Which of 10 films that contain silver has an electron affinity of 4.13 eV, within 0.04 eV? The electron affinity is calculated with LDA in CP2K, one candidate at a time. All structures used here come from an earlier relaxation with PBEsol.

From previous calculations, the band gaps of the candidates are:

| candidate | crystal structure | film | band gap (eV) |
|---|---|---|---|
| NaAgCl2(110) | P4/mmm | 5.5 Å | 1.48 |
| Ag3SnP7(010) | P2_1/m | 16.5 Å | 0.24 |
| Ag2Te(010) | P2_1/c | 4.4 Å | 0.25 |
| AgHF2(11-20) | R-3m | 5.5 Å | 1.75 |
| InAgS2(11-20) | P3m1 | 6.1 Å | 0.75 |
| Ag5Br2Cl3(100) | Immm | 5.9 Å | 0.33 |
| NaSc2AgO4(010) | C2/m | 4.8 Å | 1.50 |
| ZrInAgTe3(010) | P2_1/m | 4.1 Å | 0.96 |
| Ag2GeS3(100) | Cmc2_1 | 11.7 Å | 0.97 |
| AlAgO2(11-20) | R-3m | 4.3 Å | 1.45 |

In previous results for films that contain silver, the electron affinity is mostly smaller when the band gap is larger. That trend guides which candidate to try. The first candidate is Ag5Br2Cl3(100), with an electron affinity of 5.32 eV. Too high, so a larger band gap is wanted next. AlAgO2(11-20), with 1.45 eV, gives 4.11 eV. So this crystal meets the target 4.13 eV, and no further candidates need to be checked.